### Picking a crystal by its maximum zone-centre phonon frequency without LO shift among crystals of space group Immm

We search 11 crystals of space group Immm for a maximum zone-centre phonon frequency without LO shift of 583 cm⁻¹, within 30 cm⁻¹, calculating one candidate after another with PET-OMat-S in UPET 0.3.1.

Here is the volume per atom of each candidate, as found in earlier calculations.

| candidate | volume per atom (Å³) |
|---|---|
| Mg3NiC4 | 10.8 |
| Ti3NbO8 | 11.1 |
| Zr2VCN2 | 11.4 |
| Ag2Mo | 16.8 |
| KNaCr2F8 | 15.3 |
| Hf4TiSi5 | 18.7 |
| BaY2PdO5 | 14.9 |
| HfNbSi2 | 16.8 |
| PtGe2Te3 | 24.8 |
| Co2IrSi6 | 13.8 |
| Sc3In2N5 | 12.1 |

For crystals of space group Immm, earlier results point to a pattern: when the volume per atom is larger, the maximum zone-centre phonon frequency without LO shift is mostly lower. We choose candidates with that in mind.

We start with Mg3NiC4: 1408 cm⁻¹.

Too high, which points to a larger volume per atom. Hf4TiSi5, at 18.7 Å³, gives 350 cm⁻¹.

Too low. We move to a smaller volume per atom and take Ag2Mo, with 16.8 Å³, which gives 171 cm⁻¹.

That run for Ag2Mo moved away from the target. Volume per atom does not settle it by itself, and we carry on. Since that is too low, we choose Zr2VCN2, with a smaller volume per atom of 11.4 Å³, and obtain 662 cm⁻¹.

Fit a straight line to the last two results and the target falls at a volume per atom of roughly 12.3 Å³. We take Sc3In2N5, with 12.1 Å³, and get 582 cm⁻¹.

So this crystal is the one we were looking for.